**Computational screening of crystals that contain lead by minimum direct gap**

One at a time, 12 crystals that contain lead are calculated with LDA in GPAW until one gives a minimum direct gap of 2.07 eV within 0.09 eV. Geometry relaxation had been carried out with PBEsol before these calculations. Each candidate's mean atomic mass, available beforehand, is tabulated below.

\begin{tabular}{lrr}
\hline
candidate & structure & mean atomic mass (u) \\
\hline
Pb3TeSeS & P3m1 & 143.37 \\
CsPbBr3 & I4/mcm & 115.96 \\
BaSn2PbO6 & P4/mmm & 67.79 \\
Pb6Te2Se3S & Pm & 147.28 \\
CsRbPb2I6 & P4/mmm & 139.42 \\
HfTi2Pb3O9 & Pm & 69.32 \\
CsKPb2I6 & P4/mmm & 134.78 \\
PbPS3 & P2\_1/c & 66.87 \\
HfTiPb2O6 & R3m & 73.68 \\
ZrTiPb2O6 & Amm2 & 64.95 \\
SrZr2PbO6 & Fm-3m & 57.33 \\
Cs2Pb2I3Br3 & Pmm2 & 130.06 \\
\hline
\end{tabular}

Within crystals that contain lead, previous results link a higher mean atomic mass mostly to a smaller minimum direct gap. The next candidate is chosen with this in mind.

For Pb6Te2Se3S, the first candidate, the calculated minimum direct gap is 0.27 eV. A lower mean atomic mass is needed, and HfTi2Pb3O9 (69.32 u) is calculated next, returning 2.16 eV. This identifies the crystal sought, which concludes the search.